**Finding a crystal with the wanted ionisation energy among films that contain cadmium**

Which of 13 films that contain cadmium has an ionisation energy of 4.53 eV, within 0.06 eV? We calculate the ionisation energy one candidate at a time with PBEsol in the unnamed plane-wave code. The following table gives the mean nearest-neighbour distance of the candidates, taken from earlier calculations.

```
candidate	crystal structure	film	mean nearest-neighbour distance (Å)
Cd4HgTe5(100)	I-4	5.1 Å	2.7044
CdHg2Se2S(100)	Cmc2_1	6.4 Å	2.5580
HfCdO3(11-20)	R3c	5.5 Å	2.0221
Zn2Cd2HgS5(11-20)	R3m	6.0 Å	2.3705
Mn3Cd2Te5(11-20)	R3m	9.0 Å	2.6832
HgCdTe2(11-20)	P3m1	4.6 Å	2.7275
CdSiBi2(110)	I-42d	4.6 Å	2.6533
CdS(110)	zinc blende	18.5 Å	2.4936
Cd5SeS4(11-20)	R3m	8.3 Å	2.4804
ZnCd4Te4Se(100)	I-4m2	6.7 Å	2.6736
CdSnO3(11-20)	R3c	8.3 Å	2.0551
CdSe(10-10)	wurtzite	7.4 Å	2.5660
Cd4HgTe4Se(010)	Imm2	11.4 Å	2.7179
```

The choice of candidates follows earlier results for films that contain cadmium, in which those with a larger mean nearest-neighbour distance mostly show a lower ionisation energy.

We begin with CdSiBi2(110) and obtain an ionisation energy of 4.60 eV. Since the value is too high, we try Mn3Cd2Te5(11-20), which has a larger mean nearest-neighbour distance (2.6832 Å). It gives 4.56 eV. That makes this crystal the one we want, and we stop here.